### Finding a crystal with the wanted shear modulus among crystals of four elements

The goal is a shear modulus of 71.8 GPa, within 2.0 GPa, among 10 crystals of four elements. We calculate candidates one by one with SevenNet-0 in SevenNet. Previous calculations supply the volume per atom for all candidates. We list them here.

```
candidate  structure  volume per atom (Å³)
AlGaBiSb        Pmm2                31.836
HfW2MoN2        P4mm                12.650
TaAlCoIr        P4mm                13.739
Ba2NbSnO6     P4/mmm                14.790
ScZnGaC2       P-4m2                13.619
ScGa2InS6         R3                20.344
LaTiSO2       P4/mmm                15.258
LiTi2InO6         R3                11.152
Mg3ZnS2O2       Cmmm                14.090
MgZnAl4O8      F-43m                 9.747
```

Among crystals of four elements, a larger volume per atom mostly goes with a lower shear modulus, according to earlier results. This guides which candidate we try.

Our first calculation, for LaTiSO2, yields 54.0 GPa. The result is too low. Next comes MgZnAl4O8, whose volume per atom is smaller at 9.747 Å³, and it yields 88.8 GPa. From the last two points, a straight line gave about 12.439 Å³ for the volume per atom at the target. HfW2MoN2, with 12.650 Å³, was nearest among those left and gave 81.8 GPa. Fitting a straight line to the last two results gives about 16.797 Å³ for the volume per atom. The closest candidate left is Ba2NbSnO6 (14.790 Å³), which yields 71.6 GPa. The search therefore ends with this crystal as the one we are looking for.